Target: a density of 6.099 g/cm³ for GaTlAsP (P3m1), with a tolerance of 0.004 g/cm³. The setting to vary is the strain along [0001] under uniaxial stress, and the calculations use MACE-MPA-0 in MACE 0.3.16. Only the settings -2, -1, 0, +1 and +2 % are available, so the search is limited to these values.

First setting: 0 %. Result: 6.119 g/cm³. Our value is too high, and stretching a crystal usually lowers its density. The search therefore moves to +2 %, where we get 6.079 g/cm³.

A linear estimate based on the last two runs gives +1.0 %. Next is +1 %, the closest available setting, with a result of 6.099 g/cm³. That result is close enough to the target of 6.099 g/cm³, and we stop after three runs.

All runs so far are collected in the following table, in chronological order.

| strain (%) | density (g/cm³) |
|---|---|
| 0 | 6.119 |
| 2 | 6.079 |
| 1 | 6.099 |